### Looking through crystals that contain selenium for the right minimum direct gap

The task is to find which of 9 crystals that contain selenium has a minimum direct gap of 2.16 eV, within 0.10 eV. We shall calculate the minimum direct gap with PBEsol in Quantum ESPRESSO, taking one candidate after another. Before these calculations, the crystal structures were relaxed with a different method, LDA.

The table below lists the mean atomic mass of each candidate, which is already known.

```
candidate          mean atomic mass (u)
ZnGa2Se2S2 (Cmm2)                 60.98
ZnIn2Se2S2 (Cmm2)                 73.87
Na2CdSe2O6 (R-3m)                 37.48
Cs2CdSe2O6 (R-3m)                 57.47
Mg3ZnSe4 (P3m1)                   56.77
ZnAl2Se2S2 (Cmm2)                 48.77
Sc2ZnSe2S2 (Cmm2)                 53.91
GaCuSe2 (I-42d)                   72.80
InTlSe2 (I4/mcm)                 119.29
```

We can use earlier results for crystals that contain selenium here: those with a higher mean atomic mass mostly have a smaller minimum direct gap, so this guides the choice. First, GaCuSe2: the calculation gives 0.23 eV. Too low. Following the rule of thumb, we move to a lower mean atomic mass and try Na2CdSe2O6 (37.48 u), which gives 3.97 eV. A straight line through the last two results puts the target at a mean atomic mass of about 54.57 u. Of the crystals left, Sc2ZnSe2S2 comes nearest, with 53.91 u, and it gives 1.98 eV. Using a linear estimate from the last two results, the target should lie at a mean atomic mass of about 52.42 u. The nearest candidate left is ZnAl2Se2S2, at 48.77 u, which gives 2.19 eV. That falls within the tolerance, so the search among the crystals is complete.